Locating a target mean nearest-neighbour distance for NbMoC2 (Pmm2) by scanning the biaxial strain in the (001) plane

We determine the biaxial strain in the (001) plane at which the mean nearest-neighbour distance of NbMoC2 (Pmm2) reaches 2.2224 Å within 0.0008 Å, using r2SCAN calculations in VASP. The accessible settings are limited to -0.5, 0, +0.5 and +1 %.

Initially, at +0.5 %, the value is 2.2171 Å. The value so far is too low. Since stretching a crystal usually moves its atoms apart, the next run uses +1 % and gives 2.2223 Å. This lies within the tolerance of the target, so the search ends after two runs.